How the volume per atom of GaAs (zinc blende) depends on biaxial strain in the (001) plane: status of the search

My target is a volume per atom of 22.4 Å³ for GaAs (zinc blende), with a tolerance of 0.1 Å³. I vary the biaxial strain in the (001) plane and calculate each setting with PBEsol in ABINIT. I can only run calculations at the following settings: -1.2, 0, +1.2 and +2.4 %.

At 0 % I get 22.7 Å³. The value so far was too high. Since stretching a crystal usually gives it more volume, I moved to -1.2 %, on the side this points to, and obtained 22.4 Å³. Since this is within the tolerance, no further runs were needed.